This search looked for a crystal among 15 crystals of space group Pmm2 with an effective hole mass of 1.075 mₑ, within 0.050 mₑ. The effective hole mass was computed one candidate at a time, with PBE in SIESTA. Earlier calculations had given the band gap for each candidate, as shown in the following table.

```json
[
  {"candidate": "YSc2InN4", "band gap (eV)": 0.72},
  {"candidate": "LiAgGeO3", "band gap (eV)": 0.30},
  {"candidate": "LaNbPb2O6", "band gap (eV)": 1.96},
  {"candidate": "Cd8Te6SeS", "band gap (eV)": 0.55},
  {"candidate": "ZrHf2SnO8", "band gap (eV)": 2.33},
  {"candidate": "Ba2Ti2SO5", "band gap (eV)": 1.26},
  {"candidate": "CsYSO", "band gap (eV)": 1.46},
  {"candidate": "ZrSnPb2O6", "band gap (eV)": 2.01},
  {"candidate": "Y2Sc3AlIn2N8", "band gap (eV)": 0.87},
  {"candidate": "ZnCdSnO3", "band gap (eV)": 0.53},
  {"candidate": "Ga3AlAs4", "band gap (eV)": 0.56},
  {"candidate": "ZnPbSeS", "band gap (eV)": 0.66},
  {"candidate": "Mg2ScTaO6", "band gap (eV)": 2.56},
  {"candidate": "ZrHf2SiO8", "band gap (eV)": 1.60},
  {"candidate": "Y2Sc3Al3N8", "band gap (eV)": 0.50}
]
```

Earlier results showed a trend for crystals of space group Pmm2: those with a larger band gap mostly had a larger effective hole mass. This guided which candidate was tried.

For the first candidate, LiAgGeO3, the effective hole mass was 0.999 mₑ.

Because the result was too low, the search turned to a larger band gap. Y2Sc3Al3N8, with a band gap of 0.50 eV, gave 0.376 mₑ.

Contrary to the rule of thumb, the result for Y2Sc3Al3N8 was further from the target. So the band gap was not all that counted, and I carried on with the search. Since the result was below the target, I moved to a larger band gap and took Ba2Ti2SO5 (1.26 eV). This gave 1.041 mₑ.

This crystal was therefore the one sought, found after three runs.